# A search among crystals of space group Amm2 for a target minimum direct gap

Which of 12 crystals of space group Amm2 has a minimum direct gap of 5.2 eV, within a tolerance of 0.1 eV? To answer this, the minimum direct gap of individual candidates is calculated in turn with PBE0@PBE in GPAW. Prior to these calculations, the crystal structures were relaxed with PBEsol. The table below gives the mean atomic mass of the candidates, known before the search begins.

```
candidate	mean atomic mass (u)
BaSi2PbO6	49.67
CaHf2PbO6	70.03
BaSiO3	42.68
Mg7HgTe2Se6	68.73
CaZnCd2O4	49.28
Zn3HgSe2S2	77.35
KYHf2Se6	95.88
Mg7ZnTe2Se6	60.28
Sr2ZrGeO6	43.51
Al4As3P	45.46
Li2TaNbO6	38.37
NbPb2SbO6	72.51
```

The choice of candidates draws on earlier results for crystals of space group Amm2, which indicate that a higher mean atomic mass mostly goes together with a smaller minimum direct gap. The calculation for Mg7ZnTe2Se6, taken first, gives 3.3 eV. The result is below the target, which points to a crystal with a lower mean atomic mass. For Li2TaNbO6, with a mean atomic mass of 38.37 u, the value obtained is 6.2 eV. The straight line defined by the last two results reaches the target at a mean atomic mass of approximately 45.93 u. The next calculation is therefore made for Al4As3P, whose mean atomic mass of 45.46 u is closest, and gives 2.7 eV. Linear estimation from the two latest results indicates a mean atomic mass of about 40.40 u. Of those remaining, BaSiO3 (42.68 u) is the nearest, and it gives 6.0 eV. The result is above the target, which points to a crystal with a higher mean atomic mass. For Sr2ZrGeO6, with a mean atomic mass of 43.51 u, the value obtained is 5.2 eV. The deviation from the target lies within the tolerance. This crystal is accordingly the one sought, found after five runs.